Matching a wanted density in Si3CO8 (C2/m) by changing the pressure

I search for the pressure that gives Si3CO8 (C2/m) a density of 4.075 g/cm³, within 0.010 g/cm³. The runs use PBE in Quantum ESPRESSO 7.5. The available runs cover 0, 4, 8 and 12 GPa, with nothing in between.

Starting at 0 GPa, I get a value of 3.878 g/cm³. The value so far is too low. Since pressure raises the density, I move to 8 GPa, which gives 4.077 g/cm³. This lies within the tolerance, so I stop the search.